Density of Y3AlGaN5 (Cm) as a function of share of Y replaced by Sc

The aim is to find the share of Y replaced by Sc at which the density of Y3AlGaN5 (Cm) equals 5.547 g/cm³ to within 0.050 g/cm³. Calculations were performed with PBEsol in VASP. Calculations are available only at 0, 33.3, 66.7 and 100 %.

Starting at 100 %, the calculation gives 4.846 g/cm³. An end setting was used first and its value is too low. Only one side is left to search, and 66.7 % comes next, with 5.186 g/cm³. A straight line through the last two runs reaches the target at about 31 %. The nearest available setting is 33.3 %, which gives 5.517 g/cm³. This value lies within the tolerance of the target, and the search stops here.